**Crystals of space group Cm that contain sulfur: screening by shear modulus**

Goal: which of 12 crystals of space group Cm that contain sulfur has a shear modulus of 47 GPa, within 2 GPa? Shear modulus calculated one candidate at a time, with MACE-MPA-0+D3(BJ) in MACE.

Volume per atom of the candidates, from earlier calculations:

| candidate | volume per atom (Å³) |
|---|---|
| ZrHfSN2 | 13.9 |
| Ga4TeSeS2 | 24.2 |
| Zr3Hf3SN6O2 | 12.6 |
| ZnBe3TeSe2S | 18.9 |
| Bi5SbTe8S | 32.6 |
| W2Mo2SeS7 | 18.2 |
| Ga8Se7S | 24.2 |
| W3SeS5 | 18.2 |
| In8Se7S | 29.8 |
| Al8Se7S | 24.2 |
| Zn5CdTeSeS4 | 22.1 |
| HfPtSnS6 | 20.7 |

For crystals of space group Cm that contain sulfur, a larger volume per atom mostly goes with a lower shear modulus. That is from earlier results. We use it to pick the next candidate.

Started with Ga8Se7S. Got 21 GPa.

Too low a result points to a smaller volume per atom, and ZrHfSN2, at 13.9 Å³, is calculated next, yielding 59 GPa.

The value is too high. With a larger volume per atom of 18.2 Å³, W2Mo2SeS7 is next and gives 46 GPa.

The crystal we looked for is found. The search ends.